In this section, the strain along [110] under uniaxial stress was sought at which the Drude plasma energy of TiAl (P4/mmm) reached 5.002 eV to within 0.007 eV. The runs were made with PBEsol in the unnamed code. No settings other than -2.4, -1.6, -0.8 and 0 % could be used for the runs.

Starting at -0.8 %, the calculation gave 4.941 eV. The value was too low. Since one run alone did not indicate the direction, a second one followed at -1.6 %, giving 5.006 eV. It fell within the tolerance, so the search stopped at this point.